Which of 12 crystals that contain copper has an elastic constant C13 of 35.4 GPa, within 1.0 GPa? The elastic constant C13 is calculated with PET-MAD-S 1.6 in UPET, one candidate at a time.

From earlier calculations, the candidates have the following formation energies.

<table>
<tr><th>candidate</th><th>formation energy (eV/atom)</th></tr>
<tr><td>LiLaCu2P2 (P-3m1)</td><td>−0.907</td></tr>
<tr><td>K2CuBiF6 (P4/mmm)</td><td>−2.394</td></tr>
<tr><td>Cu2HgSiSe4 (I-4)</td><td>−0.332</td></tr>
<tr><td>LiCuH2 (P4/mmm)</td><td>−0.134</td></tr>
<tr><td>InCuSn (R-3m)</td><td>−0.010</td></tr>
<tr><td>TlCuSn2P4 (I-4)</td><td>−0.061</td></tr>
<tr><td>Cu4BrCl3 (P3m1)</td><td>−0.518</td></tr>
<tr><td>Ga2CuSbS2 (I-4m2)</td><td>−0.454</td></tr>
<tr><td>LaAl8Cu4 (I4/mmm)</td><td>−0.334</td></tr>
<tr><td>TiAl2Cu (P4/mmm)</td><td>−0.364</td></tr>
<tr><td>LuMgCuAs2 (P3m1)</td><td>−0.923</td></tr>
<tr><td>Al2CuAg (P3m1)</td><td>0.003</td></tr>
</table>

Guide: for crystals that contain copper, earlier results show a higher elastic constant C13 mostly where the formation energy is higher.

For Ga2CuSbS2, tried first, the elastic constant C13 comes out at 51.7 GPa.

Too high. Next is LuMgCuAs2, whose formation energy is lower (−0.923 eV/atom). Result: 35.0 GPa.

So this crystal is the one sought.